### Finding the biaxial strain in the (001) plane that gives BaSrHf2O6 (P4/mmm) the wanted mean nearest-neighbour distance

The question here is at which biaxial strain in the (001) plane the mean nearest-neighbour distance of BaSrHf2O6 (P4/mmm) reaches 2.2428 Å, within 0.0010 Å. I answer it with calculations using MACE-MPA-0 in MACE 0.3.16. Runs are possible only at the following settings: -0.8, 0, +0.8 and +1.6 %.

At 0 % the result is 2.2489 Å.

The value so far is too high. Since stretching a crystal usually moves its atoms apart, the next run moves to -0.8 %, which gives 2.2426 Å.

This meets the target of 2.2428 Å within the tolerance, which ends the search.

Between the runs, an interpolation puts the exact value of 2.2428 Å at about -0.775 %.